# Locating the biaxial strain in the (001) plane that yields a desired maximum zone-centre phonon frequency without LO shift for LiGaSeS (I2_12_12_1)

We determine the biaxial strain in the (001) plane at which LiGaSeS (I2_12_12_1) attains a maximum zone-centre phonon frequency without LO shift of 372.24 cm⁻¹ to within 2.00 cm⁻¹, using PBEsol in GPAW. No setting other than -1.5, -0.75, 0, +0.75 and +1.5 % can be sampled.

At -0.75 %, the initial calculation yields 387.69 cm⁻¹. Too high, but a single point leaves the direction open, so a second run follows at 0 %. It yields 379.48 cm⁻¹.

A linear estimate from the last two points places the target near +0.66 %. We run the closest setting, +0.75 %, and obtain 371.39 cm⁻¹. This value falls inside the tolerance, which concludes the search.

The table below summarizes every run in chronological order.

```
strain (%)  max. phonon at Γ, no LO shift (cm⁻¹)
-0.75                                     387.69
0                                         379.48
0.75                                      371.39
```